The aim was a c-axis product of resistivity and mean free path of 27.484 ×10⁻¹⁶ Ω m² for WC (WC type), within 0.040 ×10⁻¹⁶ Ω m², by adjusting the pressure. All runs were PBEsol calculations in GPAW 26.7.0. The calculations can only be run at 0, 2.5, 5 and 7.5 GPa.

At 0 GPa, the starting point, the result was 27.761 ×10⁻¹⁶ Ω m². The first run used a setting at one end of the range, and its result was too high. That leaves only the settings on one side, so I tried 2.5 GPa next, which gave 27.500 ×10⁻¹⁶ Ω m². That falls within the tolerance, so no further runs were needed.